The question here is at which pressure the lattice parameter c of BaCaHf2O6 (Pmm2) reaches 5.8238 Å, within 0.0040 Å. Calculations with PBE in CP2K are used to answer it. Only the settings 0, 2, 4 and 6 GPa can be used for the calculations.

Starting at 0 GPa, the calculation gives 5.9061 Å. With the result too high, the choice of the next setting follows from the fact that pressure usually shortens the lattice parameters. Running 2 GPa gives 5.8775 Å. The straight line through the last two points crosses the target at about 5.8 GPa. Running at 6 GPa, the closest available setting, gives 5.8261 Å. That is within the accepted range of the target, so the search finishes here.